I tried to identify which of 11 crystals that contain sulfur has a minimum direct gap matching 1.168 eV within 0.040 eV. For this I ran HSE06@PBE calculations in GPAW 26.7.0, one candidate at a time. The crystal structures used here had already been relaxed with r2SCAN+D3(BJ). The candidates and their known mean atomic mass are given in the following table.

\begin{tabular}{lrr}
\hline
candidate & structure & mean atomic mass (u) \\
\hline
Mo2TeS3 & P3m1 & 69.3 \\
Zr2Hf3S10 & C2/m & 69.2 \\
SiSeS & P3m1 & 46.4 \\
Mo4Te6SeS & Pm & 105.0 \\
WSeS & Pm & 98.3 \\
PtSn3Se2S6 & Cm & 75.1 \\
Hg3SO6 & P3\_121 & 73.0 \\
Mo4Se7S & R3m & 80.7 \\
In2SeS & Cm & 85.2 \\
Ga4In4Se7S & Pm & 82.7 \\
Mo4Se7S & Cm & 80.7 \\
\hline
\end{tabular}

Since earlier results for crystals that contain sulfur show that a higher mean atomic mass mostly means a smaller minimum direct gap, I used the mean atomic mass to decide where to look next.

The search started with PtSn3Se2S6, whose minimum direct gap turned out to be 1.412 eV. This was too high, so I chose a crystal with a higher mean atomic mass next: In2SeS, whose mean atomic mass is 85.2 u. It gave 2.068 eV. The result of In2SeS went against the trend I had assumed, which means the mean atomic mass does not explain everything. I continued with the remaining candidates. Since the result was above the target, I moved to a higher mean atomic mass and tried Mo4Te6SeS (105.0 u), which gave 1.149 eV. That meets the target of 1.168 eV within the tolerance, so this is the crystal I wanted, found after three runs.